The strain normal to the plane of PtIrSi2 (P2_1/m) is to be brought to -0.435 %, within 0.090 %, by adjusting the biaxial strain in the (100) plane. All runs use PBEsol in VASP 6.6.1. The admissible settings are limited to -1.5, -0.75, +0.75 and +1.5 %.

At -1.5 %, the initial calculation yields 1.012 %.

At this stage the result is too high. It is known that a crystal that is stretched in a plane usually gets thinner across it. The search therefore moves to +0.75 %, where the value is -0.434 %. With this result inside the tolerance, the search stops.